Which biaxial strain in the (001) plane gives Al2Ni (Immm) the volume per atom I wanted

I wanted to find the biaxial strain in the (001) plane at which Al2Ni (Immm) has a volume per atom of 12.93 Å³, give or take 0.01 Å³, and used r2SCAN in VASP 6.6.1 to get there. Keep in mind that I can only compute at -2.4, -1.6, -0.8 and 0 %.

At 0 % the first calculation gives 13.04 Å³.

So far the value is too high. We know that stretching a crystal usually gives it more volume, so the next setting I tried was -1.6 %. It gave 12.91 Å³.

The target lies between the results at -1.6 % and 0 %, so I tried -0.8 %, which is in between. It gives 12.96 Å³.

The target of 12.93 Å³ lies between the results for -1.6 % and -0.8 %, which are neighbouring settings, but neither result is within the tolerance. The closer one is -1.6 %, with 12.91 Å³. A straight line between the two results reaches the target at about -1.28 %.